## Search over the pressure for a target minimum direct gap in SiO2 (C222_1)

At which pressure does SiO2 (C222_1) attain a minimum direct gap of 5.855 eV (tolerance 0.009 eV)? This is addressed with WC calculations performed in Quantum ESPRESSO 7.5. All structures had been relaxed with HSE06 prior to these calculations. Calculations are available only at the following settings: 0, 1.5, 3 and 4.5 GPa.

Starting at 3 GPa, the calculation returns 5.907 eV. The value exceeds the target, and the direction of change is not yet known. A run at 1.5 GPa gives 5.855 eV. With this result inside the tolerance, the search concludes after two runs.